### Data on Zn2CdHg2S5 (Imm2): mean nearest-neighbour distance versus biaxial strain in the (010) plane

This section follows a search for the biaxial strain in the (010) plane that brings the mean nearest-neighbour distance of Zn2CdHg2S5 (Imm2) to 2.4309 Å, with a tolerance of 0.0009 Å, based on PBE runs in VASP. Runs are available at -1.5, -0.75, 0, +0.75 and +1.5 % and at no other settings, which means the setting in question can only be one of these.

The search begins at −0.75 %, where the result is 2.4353 Å. It is known that stretching a crystal usually moves its atoms apart. With the current value too high, this pointed the search toward −1.5 %, and the run there gave 2.4304 Å. Since the value is within the tolerance, the search ends at this run, having used two runs in total. Between the runs, a value of exactly 2.4309 Å would correspond to about −1.423 %.